The question here is at which pressure the lattice parameter c of La2O3 (P-3m1) reaches 5.84 Å, within 0.01 Å. Calculations with PBEsol in Quantum ESPRESSO 7.5 answer it. Keep in mind that we can only run the calculations at 0, 2, 4, 6 and 8 GPa, so the answer has to be one of those settings.

Starting at 0 GPa, the value is 6.05 Å. The current result is too high, and pressure usually shortens the lattice parameters. Putting those two together, the next setting to try was 4 GPa. It gave 5.92 Å. A linear estimate from the last two runs suggests 6.5 GPa. I ran the nearest available setting, 6 GPa, and got 5.86 Å. Moving in the same direction was correct but did not go far enough. At 8 GPa, further along, the value is 5.80 Å. No setting hits the target. The results for 6 GPa and 8 GPa, which are neighbours in the range, bracket 5.84 Å, but neither is within the tolerance. The closer of the two is 6 GPa, at 5.86 Å. A straight line between them reaches 5.84 Å at about 6.7 GPa.